# Matching a set band gap: survey of crystals of space group R3m that contain oxygen

Which of 11 crystals of space group R3m that contain oxygen has a band gap of 1.1 eV, within 0.1 eV? Candidates are calculated one by one, using PBEsol in the unnamed plane-wave code.

For each candidate, the formation energy from previous calculations is tabulated below.

| candidate | formation energy (eV/atom) |
|---|---|
| Fe3PO7 | -1.476 |
| MgO | -2.644 |
| BaMgTi2O6 | -2.962 |
| VWCO | -0.737 |
| BaSrTi2O6 | -3.235 |
| BaCaTi2O6 | -3.194 |
| BaSrNb6O12 | -2.296 |
| ScZnInO4 | -2.232 |
| AlGaIn2Cd2O8 | -1.740 |
| AlInCdO4 | -1.929 |
| CsKNb2O6 | -2.489 |

In crystals of space group R3m that contain oxygen, earlier calculations show the band gap tending to be smaller when the formation energy is higher. Candidates are chosen with this in mind.

1. The first calculation, for ScZnInO4, yields 1.8 eV.
2. Being too high, this points towards a higher formation energy. The candidate AlGaIn2Cd2O8, with a formation energy of -1.740 eV/atom, gives 0.8 eV.
3. The last two results, joined by a straight line, point to a formation energy of about -1.888 eV/atom. AlInCdO4, with -1.929 eV/atom, is the closest remaining candidate and gives 1.0 eV.

This crystal fits the target, and the search stops here.